The target is a band gap of 1.74 eV for Mg2Zn3SeS4 (R3m), with a tolerance of 0.01 eV. The setting varied is the strain along [11-20] under uniaxial stress. Each run uses PBEsol in SIESTA 5.4.2. Before these calculations, all structures had been relaxed with PBE. Only the settings 0, +1.5, +3 and +4.5 % were available for the runs.

A first calculation at +3 % returns 1.68 eV.
The value is too low. A single run cannot show the trend, so we also run at +4.5 %. That gives 1.62 eV.
Fitting a straight line to the last two runs points to about +1.5 %. We take +1.5 % as the nearest option. The result is 1.74 eV.
This value meets the target of 1.74 eV within the tolerance. The search is complete.